The aim is to find, among 15 crystals of space group Fm-3m, a crystal with a volume per atom of 38.7 Å³, accepted within 1.0 Å³. Each candidate is calculated separately with PBEsol, using ABINIT 10.8.3.

For all candidates, the mean atomic mass is available before the search begins. The values are as follows.

```
candidate	mean atomic mass (u)
Rb2KAlF6	35.1
K2TaNbO6	44.8
Rb2PbClF6	52.8
Cs2YAgI6	122.4
Na2ScCuF6	26.8
Ti2GeSnO6	38.3
SrTi2SnO6	39.8
K2NbRuO6	36.8
Rb2SnCl6	55.8
Na2TaNbO6	41.6
Cs2InAgF6	60.2
AlAg7	97.8
Sr2TaGaO6	52.2
Rb2NaAlF6	33.5
K2CuBiI6	111.2
```

Earlier results for crystals of space group Fm-3m show that those with a higher mean atomic mass mostly have a larger volume per atom. The next candidate is chosen with this in mind.

1. The first candidate is Rb2SnCl6, with a calculated volume per atom of 29.0 Å³.
2. Since the value is too low, a candidate with a higher mean atomic mass is chosen next. This is AlAg7, whose mean atomic mass is 97.8 u, and its result is 16.5 Å³.
3. The calculation for AlAg7 did not follow the rule of thumb and moved away from the target. This means the mean atomic mass does not account for everything, and further candidates are tried. To bring the value up, the next candidate should have a higher mean atomic mass. The choice is Cs2YAgI6, at 122.4 u, which gives 41.9 Å³.
4. From the last two points, a straight line predicts a mean atomic mass of roughly 119.3 u. The nearest remaining crystal is K2CuBiI6, with 111.2 u. It yields 39.3 Å³.

With this result inside the tolerance, the crystal is identified, and the workflow stops after four runs.